### Search over the strain along [100] under uniaxial stress for a target volume per atom of Sr2TaFeO6 (P4/mmm)

Using PBEsol in VASP, we searched for the strain along [100] under uniaxial stress at which the volume per atom of Sr2TaFeO6 (P4/mmm) came to 12.41 Å³, within 0.01 Å³. Runs were possible only at the settings 0, +0.5, +1 and +1.5 %, so the calculations were limited to these values.

A first run was made at 0 %. It gave 12.35 Å³.

At this point the value was too low. From physics, stretching a crystal usually gives it more volume. Following this, +1 % was run next and gave 12.41 Å³.

With 12.41 Å³ at +1 %, the target was met after two runs.